Tuning the maximum zone-centre phonon frequency without LO shift of Al4C3 (R-3m) by biaxial strain in the (11-20) plane

We search for the biaxial strain in the (11-20) plane that brings the maximum zone-centre phonon frequency without LO shift of Al4C3 (R-3m) to 770 cm⁻¹ ± 4 cm⁻¹, using SevenNet-l3i5 in SevenNet. Only 0, +1.2, +2.4 and +3.6 % can be used as settings for the runs.

A first calculation at 0 % returns 824 cm⁻¹.

Too high a value from the first run, made at the outermost setting, leaves one side to search. Running +2.4 % next yields 770 cm⁻¹.

This meets the target within the tolerance, which ends the search.